Which of these 14 crystals that contain tellurium reaches a volume per atom of 23.69 Å³, to within 0.40 Å³? Candidates were calculated one by one, MS2 in VASP.

Known beforehand for each candidate is its mean atomic mass:

| candidate | mean atomic mass (u) |
|---|---|
| CdTe (zinc blende) | 120.00 |
| Mg3SnTe2Se2 (Pmmm) | 75.60 |
| YbTe (rock salt) | 150.32 |
| Ba2MnTeO6 (Fm-3m) | 55.32 |
| Al5AgTe8 (F-43m) | 90.26 |
| GeSn2Te3 (P-3m1) | 115.47 |
| GeTe (rock salt) | 100.11 |
| MgHgTeSe (Pmm2) | 107.87 |
| Cd2TeSe (P3m1) | 107.85 |
| MgCdTeSe (Pmm2) | 85.82 |
| Hg3Te2Se (I-4m2) | 155.99 |
| Mg3CdTe2Se2 (Pmmm) | 74.81 |
| HgPb5Te3S3 (P3m1) | 142.96 |
| Hg3PbTe4 (Pm-3m) | 164.92 |

Previous results for crystals that contain tellurium say that a higher mean atomic mass mostly means a larger volume per atom, at least within this group. The search relies on that.

I started with YbTe. Result: 30.63 Å³.

Too high. Moving to a lower mean atomic mass, I ran MgHgTeSe (mean atomic mass 107.87 u) and got 30.66 Å³.

MgHgTeSe goes the wrong way relative to the trend. Mean atomic mass alone does not decide the outcome. Since the value is too high, a lower mean atomic mass is needed. Mg3CdTe2Se2, with 74.81 u, gives 23.74 Å³.

That is close enough to 23.69 Å³ to be within the tolerance, so this crystal is the one sought.